## The mean nearest-neighbour distance of ZnTe (wurtzite) as a function of share of Zn replaced by Cd, and where it meets the target

To see at which share of Zn replaced by Cd ZnTe (wurtzite) attains a mean nearest-neighbour distance of 2.697 Å, within 0.008 Å, we run a sequence of calculations with AM05 in SIESTA 5.4.2. It is worth stating the constraint explicitly: the only settings available for runs are 0, 16.7, 66.7, 83.3 and 100 %.

A first run at 83.3 % yields 2.757 Å. We are too high, but one run does not show which direction lowers the value. A second run at 16.7 % gives 2.672 Å. Since the results at 16.7 % and 83.3 % bracket the target, the next run is at 66.7 %, in between. We obtain 2.714 Å. So the search stops short. The results for 16.7 % and 66.7 %, which are adjacent settings, bracket the target of 2.697 Å, but neither is close enough. Of the two, 66.7 % comes nearer, at 2.714 Å. Drawing a straight line between them, the target would be reached at about 46 %.